For MnFeNi6 (P4/mmm), we search for the shear strain between [110] and [001] at which the mean nearest-neighbour distance equals 2.479 Å within 0.001 Å. All runs use MEAM in LAMMPS. The set of possible settings consists of 0, +1.2, +2.4 and +3.6 % and nothing in between.

We begin with 0 %. The result is 2.509 Å.

The run at the extreme setting returns a value above the target. This leaves settings on one side only, and the next candidate there is +2.4 %. It yields 2.490 Å.

The linear estimate from the last two runs points to about +3.8 %. We run at +3.6 %, the closest available setting, and obtain 2.479 Å.

The result meets the target 2.479 Å within the tolerance, and we stop here after three runs.